The task is to find, among 9 crystals of space group Pm-3n that contain molybdenum, one with a formation energy of −0.167 eV/atom, give or take 0.020 eV/atom. Candidates are calculated one by one with PBE in GPAW.

Previous calculations supply the mean nearest-neighbour distance of all the candidates, gathered in the table below.

```
candidate	mean nearest-neighbour distance (Å)
GaMo3	2.55
MoGe3	2.61
AgMo3	2.59
TiMo3	2.59
AlMo3	2.56
Mo3Ge	2.55
Mo3Si	2.52
PtMo3	2.58
IrMo3	2.57
```

The choice is guided by what earlier results show for crystals of space group Pm-3n that contain molybdenum: those with a larger mean nearest-neighbour distance mostly also have a higher formation energy.

The search opens with AgMo3, and the result is 0.380 eV/atom. Since the value is above the target, a crystal with a smaller mean nearest-neighbour distance comes next. Mo3Si, whose mean nearest-neighbour distance is 2.52 Å, yields −0.322 eV/atom. To bring the value up, the next choice has a larger mean nearest-neighbour distance: GaMo3, at 2.55 Å, giving −0.168 eV/atom. This crystal is the one the search set out to find.